PET-OMAD-S calculations in UPET are used to identify, among 13 films with (11-20) faces, a crystal whose surface energy equals 1.732 J/m² within 0.100 J/m². One candidate is calculated at a time.

Below, the candidates are given with the mean nearest-neighbour distance known from earlier calculations.

<table>
<tr><th>candidate</th><th>crystal structure</th><th>film</th><th>mean nearest-neighbour distance (Å)</th></tr>
<tr><td>MgHg2SeS2(11-20)</td><td>P3m1</td><td>8.4 Å</td><td>2.47</td></tr>
<tr><td>Hg2SeS(11-20)</td><td>P3m1</td><td>10.6 Å</td><td>2.54</td></tr>
<tr><td>AlGa2AsP2(11-20)</td><td>P3m1</td><td>7.8 Å</td><td>2.35</td></tr>
<tr><td>Ag2PdSn(11-20)</td><td>P3m1</td><td>9.2 Å</td><td>2.68</td></tr>
<tr><td>CaZn2P2(11-20)</td><td>P-3m1</td><td>4.0 Å</td><td>2.43</td></tr>
<tr><td>VMoN2(11-20)</td><td>P-6m2</td><td>8.4 Å</td><td>2.02</td></tr>
<tr><td>In2SbP(11-20)</td><td>R3m</td><td>6.6 Å</td><td>2.61</td></tr>
<tr><td>Si3Ge2C(11-20)</td><td>P3m1</td><td>5.5 Å</td><td>2.14</td></tr>
<tr><td>Pb4TeSeS2(11-20)</td><td>R3m</td><td>4.4 Å</td><td>2.78</td></tr>
<tr><td>B2PN(11-20)</td><td>R3m</td><td>8.7 Å</td><td>1.63</td></tr>
<tr><td>InCuSeS(11-20)</td><td>P3m1</td><td>8.0 Å</td><td>2.36</td></tr>
<tr><td>TiTaAl2Ru4(11-20)</td><td>R-3m</td><td>10.7 Å</td><td>2.58</td></tr>
<tr><td>GaSiO3(11-20)</td><td>P-31m</td><td>9.4 Å</td><td>1.77</td></tr>
</table>

Candidates are selected on the basis that, for films with (11-20) faces, earlier results mostly link a larger mean nearest-neighbour distance with a lower surface energy.

1. VMoN2(11-20) is calculated first and gives 2.829 J/m².
2. A larger mean nearest-neighbour distance is sought next because the value is too high, and MgHg2SeS2(11-20), with a mean nearest-neighbour distance of 2.47 Å, gives 0.293 J/m².
3. From a straight line through the two most recent results, a mean nearest-neighbour distance of about 2.21 Å is expected to meet the target. Si3Ge2C(11-20) (2.14 Å) comes closest among those left and gives 0.848 J/m².

The wanted crystal could not be located among the candidates examined. It is inferred from the results and the governing rule that its mean nearest-neighbour distance lies between 2.02 Å and 2.14 Å, a range in which no untried candidate is found. Across the three runs performed, the closest value, 0.848 J/m², was computed for Si3Ge2C(11-20).